We want the biaxial strain in the (001) plane at which In2CO (P4/mmm) has a mean nearest-neighbour distance of 2.2970 Å, to within 0.0040 Å, and we find it with MACE-MPA-0 calculations in MACE 0.3.16. The possible settings are -2, -1, 0, +1 and +2 %. Runs at other values are not an option.

The search opens at 0 %, with a result of 2.3123 Å.
That is too high, and a single run does not show which way to go, so the next run is at +1 %. It gives 2.2943 Å.
This meets the target of 2.2970 Å within the tolerance, so no further runs are needed. In all, the search took two runs.
Interpolated between the runs, the precise point for 2.2970 Å lies near +0.85 %.